Goal: a volume per atom of 14.218 Å³ for CoNiSe2 (P-3m1), within 0.020 Å³, by adjusting the biaxial strain in the (0001) plane. Calculations: PBEsol, VASP 6.6.1. I have -1, 0, +1 and +2 % to choose from when setting up runs, and nothing in between.

The first run, at 0 %, gives 14.367 Å³. The result so far is too high. Since stretching a crystal usually gives it more volume, I moved to -1 %, which gives 14.231 Å³. The target of 14.218 Å³ is met within the tolerance, and the search stops.